Among 12 crystals that contain oxygen, the one with a longitudinal speed of sound of 4.49 km/s, within 0.20 km/s, was sought. The longitudinal speed of sound was calculated for one candidate at a time with MACE-MPA-0 in MACE 0.3.16. The following table gives the known mean atomic mass of every candidate.

| candidate | mean atomic mass (u) |
|---|---|
| Mg3ZnO4 (R-3m) | 25.3 |
| YScSi2O7 (C2/c) | 27.5 |
| TiSiGeSnO8 (P1) | 32.9 |
| KNb2BiO6 (Fm-3m) | 53.0 |
| YNbMn2O6 (Cc) | 38.8 |
| Mg2Sb3AsO12 (Cmm2) | 37.8 |
| ScAlO3 (P3m1) | 24.0 |
| Zn3TeO6 (R3) | 42.0 |
| La2AlFeO6 (Fm-3m) | 45.7 |
| Ba4Zr3SnO12 (P4/mmm) | 56.7 |
| La8Se3S5O4 (P1) | 78.6 |
| Cs2K3CuTeO2 (P-4m2) | 67.4 |

Among crystals that contain oxygen, a higher mean atomic mass has been found in earlier results to go mostly with a lower longitudinal speed of sound, and the choice of candidates was guided accordingly.

First, Zn3TeO6 was calculated, yielding a longitudinal speed of sound of 5.60 km/s.

As the value exceeded the target, Ba4Zr3SnO12, whose mean atomic mass is higher at 56.7 u, was calculated next and gave 6.43 km/s.

Against the rule of thumb, Ba4Zr3SnO12 led away from the target. The mean atomic mass is thus not the sole factor, and further candidates were considered. A crystal with a higher mean atomic mass was needed after this high value, and La8Se3S5O4, at 78.6 u, was calculated, giving 4.44 km/s.

The search was accordingly concluded, this crystal being the one that was looked for.